Setting the density of CrRh3 (Cu3Au type) by varying the strain along [111] under uniaxial stress

We seek the strain along [111] under uniaxial stress at which CrRh3 (Cu3Au type) has a density of 11.275 g/cm³. A deviation of 0.010 g/cm³ is accepted. The density is calculated with PBEsol, using VASP. Runs are possible at 0, +1.2, +2.4 and +3.6 %, and at no other setting.

The first setting is 0 %. It gives 11.461 g/cm³. So far the result is too high. It is known that stretching a crystal usually lowers its density. The search therefore moves to +1.2 %. The value there is 11.373 g/cm³. A linear estimate from the last two results points to about +2.5 %. We take the closest setting, +2.4 %, and obtain 11.281 g/cm³. The target of 11.275 g/cm³ is thus met. The search required three runs.